The goal is a minimum direct gap of 2.04 eV, within 0.10 eV, and the candidates are 11 crystals that contain gallium. Calculations with G0W0@PBEsol in VASP 6.6.1 are done for one candidate at a time. The crystal structures had been relaxed with PBEsol before these calculations were run. The following table gives the mean atomic mass of every candidate. These values are known beforehand.

```
candidate           mean atomic mass (u)
Al2GaSbAs2 (Imm2)                     66
AlGa3P4 (P-43m)                       45
Al2GaN3 (P6_3mc)                      28
Sc2AlGaO6 (P-6m2)                     28
InGaZnO4 (R3m)                        45
AlGa3As2P2 (P-4m2)                    56
Ga3AlN4 (P3m1)                        37
GaInCu2O4 (P2/m)                      47
Al2GaInSe6 (Pm)                       71
GaInAsP (P3m1)                        73
ScAl2GaN4 (Pm)                        28
```

For crystals that contain gallium, earlier results indicate that the minimum direct gap is mostly smaller where the mean atomic mass is higher. The choice of candidates follows this trend.

1. First, AlGa3As2P2 is calculated, giving 1.80 eV.
2. That is too low. A candidate with a lower mean atomic mass is needed, so GaInCu2O4 (47 u) comes next and gives 1.76 eV.
3. For GaInCu2O4, the value moved away from the target rather than toward it. The mean atomic mass is therefore not all that counts, and the search goes on. Since the value is too low, the next choice is AlGa3P4, with a lower mean atomic mass of 45 u. The result is 2.08 eV.

This is the crystal the search was looking for.